Out of 9 crystals of space group Cm, we want the one with a density of 6.078 g/cm³, within 0.200 g/cm³. Calculations use r2SCAN+rVV10 in VASP and treat one candidate at a time.

The following table gives the known mean atomic mass of each candidate.

```json
[
  {"candidate": "InGeSbTe4", "mean atomic mass (u)": 117.1},
  {"candidate": "MoTeSe", "mean atomic mass (u)": 100.8},
  {"candidate": "MoSn2Se3S3", "mean atomic mass (u)": 74.1},
  {"candidate": "Nb2Sn2Se3S5", "mean atomic mass (u)": 68.4},
  {"candidate": "TaNbN2", "mean atomic mass (u)": 75.5},
  {"candidate": "NbWS4", "mean atomic mass (u)": 67.5},
  {"candidate": "Si4GeSn3", "mean atomic mass (u)": 67.6},
  {"candidate": "CoNi4Pt3Si8", "mean atomic mass (u)": 69.0},
  {"candidate": "AlB5SbN5", "mean atomic mass (u)": 22.7}
]
```

Previous results for crystals of space group Cm indicate that the density is mostly higher when the mean atomic mass is higher. That helps us choose among the candidates.

The first calculation, for MoTeSe, gives 7.184 g/cm³. That is too high, so the next candidate has a lower mean atomic mass: TaNbN2, with 75.5 u. It gives 11.489 g/cm³. Here the trend breaks down: TaNbN2 ends up further from the target. We keep in mind that the mean atomic mass is only a rough guide and continue. As the value is above the target, NbWS4 is tried next, having a lower mean atomic mass (67.5 u). It yields 6.002 g/cm³. So this is the crystal we were looking for.